## Finding a wanted shear modulus among crystals of space group P2_13

The task is to find, among 8 crystals of space group P2_13, one with a shear modulus of 68.2 GPa, to within 3.0 GPa. Each candidate needs its own PET-OMAD-S calculation in UPET. We start from known values. The next table gives the volume per atom of each candidate from earlier work.

```
candidate	volume per atom (Å³)
PdAsS	17.39
Na3PSe3	24.27
ReSi	13.48
PtAsN	13.21
SnSO	15.58
ZrSO	15.22
AlPd	14.24
PdSeS	18.06
```

Past results for crystals of space group P2_13 guide the search. In these crystals a larger volume per atom mostly means a lower shear modulus. First you compute SnSO and get 26.9 GPa. The value is too low. Next is PtAsN, whose volume per atom of 13.21 Å³ is smaller, and the result is 109.3 GPa. From a linear estimate, the target sits at a volume per atom of about 14.39 Å³. AlPd, with 14.24 Å³, is the nearest candidate left and gives 66.3 GPa. The value is close enough to 68.2 GPa, so this crystal is the answer.